The volume per atom of Si7Ge3 (Imm2) should come to 20.945 Å³, within 0.040 Å³. Runs with Tersoff in LAMMPS search for the biaxial strain in the (001) plane that gives it. The only available settings are -1.6, -0.8, 0, +0.8 and +1.6 %.

Starting at −0.8 % gives 20.589 Å³. Stretching a crystal usually gives it more volume. With the current value too low, the next setting is +0.8 %, which yields 20.943 Å³. The target, 20.945 Å³, is reached within tolerance, so the search ends here after two runs.